Matching a set electron affinity within a group of films that contain tungsten

Task: find which of 10 films that contain tungsten has an electron affinity of 4.25 eV within 0.07 eV, calculating the electron affinity with PBE in Quantum ESPRESSO for one candidate at a time. Known mean nearest-neighbour distances of the candidates, from earlier calculations:

\begin{tabular}{lrrr}
\hline
candidate & crystal structure & film & mean nearest-neighbour distance (Å) \\
\hline
TiWO4(001) & P2\_1/c & 9.9 Å & 1.89 \\
Li2WGeO6(11-20) & R-3 & 7.6 Å & 1.85 \\
BaWO4(001) & I4\_1/a & 9.7 Å & 1.96 \\
WO3(11-20) & P6/mmm & 12.4 Å & 1.82 \\
AlWN2(11-20) & P3m1 & 6.0 Å & 1.88 \\
CaWO4(001) & I4\_1/a & 11.5 Å & 1.91 \\
WSBr(001) & F-43m & 10.1 Å & 2.49 \\
TiWO5(100) & Pmn2\_1 & 3.8 Å & 1.78 \\
WSiC2(11-20) & R3m & 6.2 Å & 1.88 \\
ZnWO4(010) & P2/c & 11.6 Å & 1.88 \\
\hline
\end{tabular}

Earlier results for films that contain tungsten show that those with a larger mean nearest-neighbour distance mostly have a smaller electron affinity. This guides the choice.

First: AlWN2(11-20), giving 3.49 eV.

Too low, hence TiWO5(100), with mean nearest-neighbour distance 1.78 Å, which is smaller. It gives 4.25 eV.

The result meets 4.25 eV within the tolerance, and this crystal is the one looked for.